**Searching crystals of four elements for a given elastic constant C11**

Target: an elastic constant C11 of 476.7 GPa, within 10.0 GPa. Candidates: 9 crystals of four elements. Each is calculated in turn with PET-OMAD-S in UPET 0.3.1. Each candidate's formation energy is already known from earlier calculations, as listed below.

\begin{tabular}{lrr}
\hline
candidate & structure & formation energy (eV/atom) \\
\hline
ScGaInN3 & P3m1 & -0.66 \\
Mg2Zn3TeS4 & R3m & -0.87 \\
AlGaIn4N6 & P3m1 & -0.28 \\
Ti2TaNbRu4 & P4/mmm & -0.49 \\
CdSnSbP & R3m & 0.11 \\
Li2PbAsP & P4mm & -0.09 \\
TiVCN & P4/mmm & -1.13 \\
Ca2TiGeAs4 & I-4 & -0.57 \\
CdRuBiP & R3m & 0.02 \\
\hline
\end{tabular}

Earlier results for crystals of four elements show that those with a higher formation energy mostly have a lower elastic constant C11. This guides the choice of candidate.

Li2PbAsP comes first. Its elastic constant C11 is 53.1 GPa. Since the value is too low, TiVCN is tried next for its lower formation energy of -1.13 eV/atom. It gives 471.2 GPa. A match. Search finished after two runs.